At what biaxial strain in the (0001) plane does the band gap of Zn2GeSnO6 (R3) come to 1.39 eV, to within 0.02 eV? I looked for it with PBE, run in VASP. I can only run it at 0, +0.75, +1.5 and +2.25 %.

The first run, at +0.75 %, gives 1.49 eV.

That is too high. One run doesn't show which way to go, so I made a second one at 0 %. It gives 1.58 eV.

A linear estimate through the last two runs points to about +1.58 %. +1.5 % is the nearest setting available, and it gives 1.39 eV.

This is close enough to 1.39 eV. The search ends after three runs.